Using r2SCAN in VASP 6.6.1, we look for the share of Si replaced by Ge at which Si4SnC5 (I-4m2) has a band gap of 1.441 eV, give or take 0.010 eV. Runs are limited to 0, 25, 62.5, 87.5 and 100 %, and no other setting can be chosen.

Our first setting is 87.5 %. The result is 1.672 eV. The value is too high. With only one run we cannot tell the direction, so we try 25 % next and get 1.522 eV. That step helped but did not reach the target. A run further on, at 0 %, gives 1.441 eV. That is close enough to 1.441 eV to fall within the tolerance, and the search stops after three runs.